Aim: find the pressure at which W2Te2SeS (P3m1) has a mean nearest-neighbour distance of 2.5735 Å, within 0.0004 Å, using rev-vdW-DF2 in VASP. Settings are limited to 0, 0.5, 1 and 2 GPa.

First run at 0 GPa: 2.5755 Å.

Pressure usually brings the atoms closer together. With the current value too high, the next setting is 1 GPa, which yields 2.5713 Å.

From the last two runs, a straight line points to about 0.48 GPa. Running at the nearest setting, 0.5 GPa, gives 2.5734 Å.

This meets the target of 2.5735 Å within tolerance, and no further runs are needed.

In order of execution, the runs described above were:

| pressure (GPa) | mean nearest-neighbour distance (Å) |
|---|---|
| 0 | 2.5755 |
| 1 | 2.5713 |
| 0.5 | 2.5734 |